Which of 9 crystals of two elements has a transverse speed of sound of 1.89 km/s, within 0.07 km/s? We calculate the transverse speed of sound with PBE+D3(BJ) in the unnamed code, one candidate at a time.

We know the mean nearest-neighbour distance of each candidate from earlier calculations, and the table shows these values.

<table>
<tr><th>candidate</th><th>mean nearest-neighbour distance (Å)</th></tr>
<tr><td>ZnO (P4_2/mnm)</td><td>1.95</td></tr>
<tr><td>PdBi2 (I4/mmm)</td><td>2.97</td></tr>
<tr><td>ZrTe2 (Pa-3)</td><td>2.90</td></tr>
<tr><td>AgRu3 (Cu3Au type)</td><td>2.72</td></tr>
<tr><td>PtSe2 (Pa-3)</td><td>2.54</td></tr>
<tr><td>HgSe (wurtzite)</td><td>2.67</td></tr>
<tr><td>FeSe2 (Pnnm)</td><td>2.34</td></tr>
<tr><td>Si3As4 (P-43m)</td><td>2.40</td></tr>
<tr><td>PtSn2 (P-3m1)</td><td>2.71</td></tr>
</table>

Earlier results for crystals of two elements show that those with a larger mean nearest-neighbour distance mostly have a lower transverse speed of sound, and this guides the choice of the next candidate. We begin with HgSe and obtain 1.23 km/s. This is too low, so the next candidate has a smaller mean nearest-neighbour distance: Si3As4, with 2.40 Å. It gives 3.15 km/s. The last two points, on a straight line, place the target near a mean nearest-neighbour distance of 2.58 Å. We choose PtSe2, whose mean nearest-neighbour distance of 2.54 Å comes closest, and obtain 1.90 km/s. So the search ends here, with the crystal it looks for.